This record follows a search for the pressure that brings the lattice parameter a of Ti2SiSnO8 (Pmmm) to 2.9428 Å, within 0.0020 Å. All runs used SevenNet-0 in SevenNet. Keep in mind that runs exist for 0, 4, 8 and 16 GPa only.

A first calculation at 0 GPa yields 2.9509 Å.

Given that the value is too high and that pressure usually shortens the lattice parameters, the appropriate next setting is 8 GPa. It yields 2.9329 Å.

Drawing a straight line through the last two results, we expect the target at about 3.6 GPa. The run at 4 GPa, the nearest setting we can use, gives 2.9419 Å.

This meets the target within the tolerance. In total the search took three runs.